The target is a volume per atom of 10.41 Å³ ± 0.02 Å³ for VO2 (P4_2/mnm). The share of V replaced by Ti is varied and each setting is evaluated with SevenNet-l3i5 in SevenNet 0.13.0. Calculations are available only at the following settings: 0, 25, 50, 75 and 100 %.

The search starts at 0 %, giving 10.31 Å³. An extreme setting was tried first. Its result was too low, which leaves only the settings on one side of it. Of these, 25 % is run next and gives 10.42 Å³. This lies within the tolerance, and the search ends.